This section follows a search through 12 crystals of two elements for a volume per atom of 22.06 Å³, with a tolerance of 0.50 Å³, where each candidate was calculated in turn with PBE in VASP 6.6.1. Known values of the mean atomic mass for all candidates are collected in the following table.

| candidate | structure | mean atomic mass (u) |
|---|---|---|
| Al2Pt | P-62m | 83.0 |
| GaP | Pmmm | 50.3 |
| Cu2Au3 | Pm-3m | 143.6 |
| InHg | rock salt | 157.7 |
| ScS | P2_1/m | 38.5 |
| Ga2Mo | P6/mmm | 78.5 |
| Pd2Pt | antifluorite | 136.0 |
| BeMo | rock salt | 52.5 |
| Nb5O | F-43m | 80.1 |
| Au3Br | P6_3/mmc | 167.7 |
| Al2Cu | antifluorite | 39.2 |
| Au3S | Cu3Au type | 155.7 |

For crystals of two elements, previous results indicate that the volume per atom is mostly larger when the mean atomic mass is higher, and the search made use of this.

For BeMo, the first candidate, the calculated volume per atom is 12.27 Å³.

The value is too low, which points to a crystal with a higher mean atomic mass, and Cu2Au3, whose mean atomic mass is 143.6 u, yields 21.22 Å³.

The two most recent results, joined by a straight line, point to a mean atomic mass near 152.2 u, and Au3S, with 155.7 u the closest of those left, gives 17.85 Å³.

Against the expected trend, the result for Au3S lies further from the target, a sign that more than the mean atomic mass matters. The search proceeds. Being too low, the result leads to Au3Br, a candidate with a higher mean atomic mass of 167.7 u. Its calculation gives 22.14 Å³.

This is the crystal that was sought, and the search ends here.